**Finding the biaxial strain in the (0001) plane that gives Al4C3 (R-3m) a set strain normal to the plane**

Task: find the biaxial strain in the (0001) plane at which the strain normal to the plane of Al4C3 (R-3m) reaches −0.380 % within 0.090 %, using PBE calculations in VASP 6.6.1. Runs can be made at -3, -1.5, +1.5 and +3 % only.

The first run, at −1.5 %, gives 0.452 %. The current value is too high. As a crystal that is stretched in a plane usually gets thinner across it, +3 % is the setting to try next. It gives −0.849 %. A straight line through the last two runs reaches the target near +1.4 %. The nearest available setting, +1.5 %, gives −0.432 %. The target of −0.380 % is met within the tolerance, and the search stops here.